Using revPBE in the unnamed code, we searched for the pressure that brings the density of Zr2Pb3O7 (I4/mmm) to 8.59 g/cm³, with a tolerance of 0.06 g/cm³. Our runs are restricted to 0, 3, 6 and 12 GPa, which means any answer must come from among these points.

A first run at 0 GPa yielded 8.05 g/cm³.

The value obtained so far was too low, and since pressure raises the density, the search moved to 6 GPa, which gave 8.40 g/cm³.

A linear estimate from the latest two points places the target at roughly 9.3 GPa, and the run at the nearest setting, 12 GPa, returned 8.71 g/cm³.

With the neighbouring settings 6 GPa and 12 GPa bracketing the target of 8.59 g/cm³ but neither result within the tolerance, the search concluded without success. Of the two, 12 GPa came nearest, at 8.71 g/cm³. Linear interpolation between them gives an estimate of about 9.7 GPa.